Task: among 14 crystals that contain cadmium, find one with a volume per atom of 17.6 Å³ (tolerance 0.8 Å³). Method: SevenNet-l3i5, in SevenNet, one candidate per run.

Each candidate, with its mean atomic mass, which is already known:

| candidate | mean atomic mass (u) |
|---|---|
| Zn2Cd2Te3Se (R3m) | 102.2 |
| Cd4Fe2Te3Se3 (Pm) | 98.4 |
| Na4MgCdCl8 (P2/m) | 36.6 |
| MnAlCdCu (P4mm) | 64.5 |
| SrCd2As2 (P-3m1) | 92.5 |
| CdCu2O3 (P3m1) | 47.9 |
| Cd2Os2O7 (Fd-3m) | 65.2 |
| ZnCdO2 (Cmmm) | 52.4 |
| Mg4CdO5 (I4/mmm) | 29.0 |
| In2CdGeO6 (P-6m2) | 51.1 |
| Mg2ZnCdO4 (C2/m) | 36.3 |
| Cd5Se4S (Immm) | 91.0 |
| CdO (P4_2/mnm) | 64.2 |
| Cd3As2 (Pn-3m) | 97.4 |

In earlier results for crystals that contain cadmium, the volume per atom is mostly larger where the mean atomic mass is higher. This is used to select among the candidates. The first candidate is CdCu2O3. Its volume per atom: 13.5 Å³. Since the last result is too low, the next candidate has a higher mean atomic mass: CdO, at 64.2 u, giving 17.9 Å³. This crystal is the one sought, and the search ends.